The question considered here is which of 11 crystals of space group Pmm2 reaches a volume per atom of 13.4 Å³ to within 0.6 Å³. Calculations in VASP with PBEsol address it, candidate by candidate.

The mean atomic mass of each candidate is already known and is listed in the following table.

| candidate | mean atomic mass (u) |
|---|---|
| VW3Si4 | 89.35 |
| PdPtS2 | 91.41 |
| MgCdSeS | 61.94 |
| Ti2W2Si3Ge | 77.54 |
| SrCdAsCl | 77.60 |
| Nb4AsP3 | 67.43 |
| RuOsB4 | 55.76 |
| NaLaHf2O6 | 61.49 |
| TiSnPbC | 96.45 |
| Mn2CuAgP2 | 57.21 |
| TaGeSn2O8 | 51.58 |

For crystals of space group Pmm2, previous results suggest that the mean atomic mass and the volume per atom tend to rise together: those with a higher mean atomic mass mostly have a larger volume per atom. This serves as a guide in the present search.

Starting with TiSnPbC, the calculated volume per atom is 21.1 Å³. The result is above the target, which points to a crystal with a lower mean atomic mass. For Ti2W2Si3Ge, with a mean atomic mass of 77.54 u, the value obtained is 14.6 Å³. To lower the result, a candidate with a lower mean atomic mass is selected, namely Nb4AsP3 (67.43 u). It yields 15.9 Å³. With Nb4AsP3, the result diverged from the target in spite of the rule of thumb, which suggests that more than the mean atomic mass is involved. Since the result exceeds the target, the next candidate is chosen with a lower mean atomic mass. This is NaLaHf2O6, with a mean atomic mass of 61.49 u, and its calculation yields 13.5 Å³. This crystal is therefore the one that was sought, and the search ends after four runs.